Locating the share of Ga replaced by Zn at which Ga4InAs4P (Cm) attains a prescribed distance to the site's neighbours

Calculations with MACE-MPA-0 in MACE 0.3.16 are used to determine the share of Ga replaced by Zn at which Ga4InAs4P (Cm) attains a distance to the site's neighbours of 2.452 Å, to within 0.001 Å. It should be kept in mind that the available settings are restricted to 0, 8.33, 12.5 and 25 %, and no calculation can be performed between or beyond them.

At 25 %, the starting point, the result is 2.449 Å. The search began at an end of the available settings, where the result proved too low. With every remaining option on the opposite side, the natural next step was 12.5 %, and it produced 2.452 Å. That is close enough to 2.452 Å, so no further run is needed.